Finding the shear strain between [001] and [100] that gives SiGe9 (I-4m2) a chosen mean nearest-neighbour distance

Our target is a mean nearest-neighbour distance of 2.430 Å for SiGe9 (I-4m2), with a tolerance of 0.001 Å. The setting we vary is the shear strain between [001] and [100], and each run uses Tersoff in LAMMPS. Calculations are available only at the following settings: 0, +1.2, +2.4 and +3.6 %.

At 0 %, the first calculation gives 2.436 Å. The first run used the setting at one end of the available range, and its result was too high. That leaves only the settings on one side, so the workflow moves on to +2.4 %, which gives 2.424 Å.

Fitting a straight line to the last two runs places the target at about +1.2 %. We take +1.2 %, the nearest available setting, which yields 2.430 Å. This meets the target within the tolerance, and the search is complete after three runs.

The runs from this workflow are gathered in the table below, in the order of execution.

```json
[
  {"strain (%)": 0, "mean nearest-neighbour distance (Å)": 2.436},
  {"strain (%)": 2.4, "mean nearest-neighbour distance (Å)": 2.424},
  {"strain (%)": 1.2, "mean nearest-neighbour distance (Å)": 2.430}
]
```